The question is which biaxial strain in the (010) plane brings the mean nearest-neighbour distance of Sc3AlGaN5 (Imm2) to 2.1508 Å, within 0.0020 Å. Runs with PBE in the unnamed plane-wave code are used to find it. The search is restricted to 0, +0.75, +1.5 and +2.25 %, since runs are possible at these settings alone.

The search begins at +0.75 %, which gives 2.1562 Å.
It is known that stretching a crystal usually moves its atoms apart. With the current value too high, this fixes the side on which the next setting lies. The run at 0 % gave 2.1458 Å.
The settings 0 % and +0.75 % are adjacent in the available range. The target, 2.1508 Å, falls between their results. Neither result is within the tolerance, so no setting meets the target. The nearest result comes from 0 % and is 2.1458 Å. Linear interpolation between the two places the target at about +0.36 %.